## Target band gap among sheets that contain tin

Candidates are taken from 10 sheets that contain tin and calculated one by one with SIESTA 5.4.2 at the PBE+D3(BJ) level, until one has a band gap within 0.06 eV of 2.46 eV. Table: mean nearest-neighbour distance per candidate, from earlier calculations.

| candidate | form | mean nearest-neighbour distance (Å) |
|---|---|---|
| SnO2 | single layer | 2.145 |
| SnO | 4 layers | 2.188 |
| HgSnBr6 | single layer | 2.692 |
| ZnSnBr6 | single layer | 2.639 |
| SnS2 | 4 layers | 2.610 |
| Sn3Se5S | single layer | 2.695 |
| MgSnBr6 | single layer | 2.671 |
| BaSn2PbF8 | single layer | 2.263 |
| SnSe2 | single layer | 2.757 |
| CdSnBr6 | single layer | 2.686 |

In earlier results for sheets that contain tin, mean nearest-neighbour distance and band gap mostly move in opposite directions: a larger mean nearest-neighbour distance means a smaller band gap. This informs which candidate is tried.

Candidate 1: SnO, result 1.42 eV. Too low. Next candidate with a smaller mean nearest-neighbour distance: SnO2 (2.145 Å), result 2.43 eV. Search complete: this crystal meets 2.46 eV.